## Search for a specific basal-plane phonon-limited hole mobility at 300 K among crystals that contain indium

The aim was to find, among 11 crystals that contain indium, a crystal whose basal-plane phonon-limited hole mobility at 300 K is 130 cm²/(V s) to within 10 cm²/(V s). Each candidate was calculated separately using r2SCAN in VASP 6.6.1. For the mobility, the bands were fitted to HSE06 in VASP, and the electron–phonon couplings come from a GGA in Quantum ESPRESSO.

For each candidate, the effective hole mass from earlier calculations is as follows.

```
candidate           hole mass (mₑ)
Al2InAs3 (P3m1)              0.217
AlIn2AsP2 (I-4m2)            0.208
Y2AlInN4 (P3m1)              0.480
YScIn2N4 (R3m)               0.436
In2BP3 (I-4m2)               0.194
Al2InP3 (P3m1)               0.329
YSc2InN4 (P4mm)              0.415
InSiCN (P3m1)                0.540
Sc2AlInN4 (P3m1)             0.632
AlGa2InAs4 (P-4m2)           0.136
GaInP2 (P-4m2)               0.198
```

Earlier results for crystals that contain indium show that those with a larger effective hole mass mostly have a lower basal-plane phonon-limited hole mobility at 300 K, and this is used to guide the choice of candidates.

The first candidate is InSiCN, with a calculated basal-plane phonon-limited hole mobility at 300 K of 57 cm²/(V s).

Too low, so YScIn2N4 was next, as its effective hole mass of 0.436 mₑ is smaller. The result was 134 cm²/(V s).

That matches the target of 130 cm²/(V s), so this crystal is the one looked for.